Our question concerns MgTe (wurtzite): what biaxial strain in the (0001) plane brings its volume per atom to 32.4 Å³, give or take 0.1 Å³? To find out, we run MACE-MPA-0+D3(BJ) calculations in MACE. The calculations in this exercise can only be run at the following settings: -1.5, -0.75, 0, +0.75 and +1.5 %.

Our first run is at +0.75 %, and it comes out at 33.3 Å³. Since the value is too high and stretching a crystal usually gives it more volume, there is no need to test settings on the other side. The next run, at -0.75 %, produces 32.8 Å³. A linear estimate from the last two runs puts the target at roughly -1.95 %. The nearest setting available is -1.5 %, which gives 32.5 Å³. This meets the target of 32.4 Å³ within the tolerance, and the search is complete.